## Finding the pressure that gives W2SeS3 (Cm) a target band gap

The task is to find the pressure that gives W2SeS3 (Cm) a band gap of 1.396 eV, to within 0.010 eV. The runs use GFN1-xTB in tblite. Calculations are available only at the following settings: 0, 1, 2, 3 and 4 GPa.

We start at 0 GPa and obtain 1.637 eV. Starting at an extreme setting gave a value above the target. The remaining candidates therefore all lie on one side, and 1 GPa is tried next. The result is 1.569 eV. The linear estimate from the last two runs is about 3.5 GPa. We take 4 GPa, the nearest setting available, and obtain 1.397 eV. This lies within the tolerance of the target, so the search ends after three runs.

All runs from this section are collected in the following table in the order they were carried out.

```
pressure (GPa)  band gap (eV)
0                       1.637
1                       1.569
4                       1.397
```